**Biaxial strain in the (100) plane needed for a chosen band gap in Sn3Se4S2 (C2/m)**

The band gap of Sn3Se4S2 (C2/m) should come to 0.584 eV, within 0.005 eV. I search over the biaxial strain in the (100) plane, with PBE+D3(BJ) in VASP 6.6.1. The available settings are 0, +0.5, +1 and +1.5 %, and nothing in between.

I begin with 0 % and get 0.621 eV.

Since the first run sat at an extreme setting and gave too high a value, only one direction is left to search. The next run used +0.5 %. It gave 0.584 eV.

That is within the tolerance, so I stop here.